## Fe7Co4Ni3 (P4/mmm): adjusting the pressure to set the maximum atomic spin moment

The task is to find the pressure that gives Fe7Co4Ni3 (P4/mmm) a maximum atomic spin moment of 2.60 μB within 0.01 μB. Each run is a PBEsol calculation in VASP. We can run the calculations at 0, 4, 8 and 16 GPa and at no other setting.

The first run is at 0 GPa and gives 2.69 μB. The opening run was at the limit of the settings and gave too high a value. All other settings are therefore on the same side, and 4 GPa came next. It returned 2.67 μB. Linearly, the last two runs point to about 18.0 GPa. The nearest setting is 16 GPa, and the calculation there gives 2.60 μB. With this result inside the tolerance, the search is complete after three runs.